Using VASP at the PBEsol level, I search for the biaxial strain in the (0001) plane that brings the in-plane stress of TaV4WC6 (P-6) to 7.03 GPa, with a tolerance of 0.90 GPa. Only the settings -1.6, -0.8, +0.8 and +1.6 % could be computed, so the answer has to be chosen from among them.

I begin at +0.8 %, where I find 4.85 GPa. At this point my result was too low. It is known that more stretching needs more tensile stress, so the next setting I chose was +1.6 %, and it yielded 9.54 GPa. Neither +0.8 % nor +1.6 % reaches 7.03 GPa within the tolerance, although these neighbouring settings enclose it. I therefore report +0.8 %, whose result of 4.85 GPa is the closest. From a linear interpolation between the two results, the target would be met at about +1.17 %.